We seek, among 10 crystals of space group I-4m2, one whose band gap is 1.258 eV within 0.100 eV, calculating the band gap of one candidate at a time with WC in GPAW. All structures were first relaxed with PBEsol.

Candidates and their known mean atomic mass:

```
candidate   mean atomic mass (u)
PbSb2Te4                  137.30
NbVBi2O8                   57.48
SnBiSbS4                   82.53
GeSb2Te4                  118.08
Cd3Te2Se                  111.90
Ga2AgAsSe2                 80.03
GeSnO4                     42.56
YTaO4                      55.64
Si2Ge                      42.93
SnSb2Te4                  124.66
```

Trend for crystals of space group I-4m2 from earlier results: higher mean atomic mass, mostly smaller band gap. The candidates are chosen accordingly. For SnBiSbS4, the first candidate, the band gap is 0.000 eV. The result falls short of the target. Next: GeSnO4, whose mean atomic mass is lower (42.56 u). Result: 1.234 eV. The target is 1.258 eV, and this crystal meets it. Total: two runs.